The aim was a volume per atom of 12.203 Å³ for Mg3GaInO6 (R3m), within 0.010 Å³, by varying the strain along [0001] under uniaxial stress. Calculations used MACE-MPA-0 in MACE 0.3.16. Only -4.5, -3, -1.5 and 0 % are available as settings for the runs.

At -1.5 %, the result is 12.128 Å³. The current result is too low. Because stretching a crystal usually gives it more volume, the search moved to 0 %, which gave 12.202 Å³. This meets the target within the tolerance. The search required two runs.